Among 12 crystals of space group Pmm2 that contain selenium, we look for one whose shear modulus is 24.5 GPa, allowing 0.7 GPa. Each candidate's shear modulus is calculated in turn using MACE-MPA-0 in MACE 0.3.16.

The following table gives the volume per atom of every candidate, as found in earlier calculations.

\begin{tabular}{lr}
\hline
candidate & volume per atom (Å³) \\
\hline
Hg4Te2SeS & 33.0 \\
Mn4TeSe3 & 21.0 \\
CdHgSeS & 28.6 \\
Hf2SeN & 15.8 \\
MgZn2HgSe4 & 26.2 \\
Zn2Cd2Te2SeS & 28.8 \\
Zn3CdTe2SeS & 27.3 \\
InCuSeS & 23.6 \\
Be3CdTe3Se & 24.5 \\
MnCd3Se4 & 29.2 \\
ZnCdSeS & 24.8 \\
Zn6Te2SeS3 & 23.8 \\
\hline
\end{tabular}

Within crystals of space group Pmm2 that contain selenium, those with a larger volume per atom have in earlier results mostly shown a lower shear modulus, so the volume per atom serves as a guide when choosing among the candidates.

1. The search starts with MnCd3Se4, for which the result is 13.0 GPa.
2. The result is too low, so we pick MgZn2HgSe4, which has a smaller volume per atom of 26.2 Å³. Its calculation gives 18.6 GPa.
3. A linear estimate based on the last two results gives a volume per atom of about 23.0 Å³, and InCuSeS, with 23.6 Å³, is closest among the remaining candidates. Its result is 20.6 GPa.
4. As this falls short, the next choice is Mn4TeSe3, whose volume per atom of 21.0 Å³ is smaller, and its result is 24.4 GPa.

This is the crystal we were looking for, so the search ends here after four runs.